Among 15 films with (11-20) faces, which one has an ionisation energy of 4.577 eV, within 0.080 eV? To answer this, we calculate the ionisation energy with PBE in CP2K 2026.2, one candidate after another. The crystal structures had been relaxed beforehand with PBEsol. The table below gives the band gap of each candidate, taken from earlier calculations.

```
candidate          crystal structure             film  band gap (eV)
Mg3ZnO4(11-20)                  R-3m            4.5 Å            0.6
K4HgP2(11-20)                   R-3m           11.2 Å            0.6
TiSiC2(11-20)                 P6_3mc            7.9 Å            0.9
Si5Ge(11-20)                    P3m1  7.8 Å, H-capped            1.3
CaLi4MgSi2(11-20)                R3m            6.7 Å            0.2
CaMgTe2(11-20)                  P3m1            4.7 Å            2.2
CaHfO2F2(11-20)                  R3m            7.4 Å            4.3
Al3As2P(11-20)                  P3m1            9.9 Å            0.8
ZnHgS2(11-20)                   P3m1            3.9 Å            2.3
AlBN2(11-20)                    P3m1           12.8 Å            1.9
SnC(11-20)                  wurtzite  5.3 Å, H-capped            3.2
MnCdTeSe(11-20)                  R3m            6.5 Å            0.3
In2SbP(11-20)                    R3m            8.8 Å            0.9
SiGe3(11-20)                    P3m1  9.9 Å, H-capped            1.2
Al2PN(11-20)                     R3m            5.2 Å            0.8
```

We draw on earlier results for films with (11-20) faces. In these, a larger band gap usually comes with a higher ionisation energy. The search is guided accordingly. The search starts with ZnHgS2(11-20), which gives 6.083 eV. The result lies above the target. We therefore turn to a crystal with a smaller band gap: MnCdTeSe(11-20), at 0.3 eV. Its value is 4.572 eV. This crystal meets the requirement, and the search ends.